Among 9 crystals that contain strontium, one with an effective hole mass of 2.1 mₑ (tolerance 0.1 mₑ) is sought. The effective hole mass is calculated candidate by candidate using LDA in GPAW 26.7.0. Structural relaxation was carried out separately, with PBE, before these values were calculated. Earlier calculations give the following band gap for the candidates:

```
candidate   structure  band gap (eV)
SrYGaO4          I4mm          3.673
SrSnSe2          R-3m          0.965
SrPb2Cl6       I4/mmm          1.675
SrHfAl2O6       P-3m1          2.606
Ba2SrSn3O9      P-3m1          0.395
SrF2             Pnma          6.615
Sr3Se2S         P-6m2          2.067
BaSrHf2O6       Fm-3m          3.468
SrMgBr4          R-3m          2.267
```

In earlier results for crystals that contain strontium, those with a larger band gap have mostly had a larger effective hole mass. This trend, which holds for crystals that contain strontium, is used to guide the choice.

Sr3Se2S is tried first and gives 0.9 mₑ.

Since this lies below the target, the next candidate is SrF2, with a larger band gap of 6.615 eV. It gives 2.1 mₑ.

With this result the crystal sought has been found, and the search ends.